At which pressure does the mean nearest-neighbour distance of ZnTe (wurtzite) reach 2.55 Å, to within 0.01 Å? Calculations with PBEsol in Quantum ESPRESSO 7.5 can answer that. The search is confined to 0, 2, 4 and 6 GPa, as these are the only settings at which runs can be made.

The search opens at 0 GPa, with a result of 2.63 Å. It is well established that pressure usually brings the atoms closer together. Given that the current value is too high, 2 GPa is the natural next choice, and it yields 2.60 Å. Going by a straight line through the last two runs, the target should be near 5.3 GPa. The nearest setting, 6 GPa, produces 2.55 Å. That is within the tolerance, so the search ends after three runs.